Runs in VASP with rev-vdW-DF2 are used to find the pressure at which the mean nearest-neighbour distance of TiWTe3Se (P3m1) comes to 2.674 Å, to within 0.001 Å. Calculations are limited to 0, 1, 2 and 3 GPa.

The first run, at 0 GPa, gives 2.687 Å. So far the result is too high. It is known that pressure usually brings the atoms closer together. The search therefore moves to 2 GPa, which gives 2.674 Å. This is close enough, and the search ends.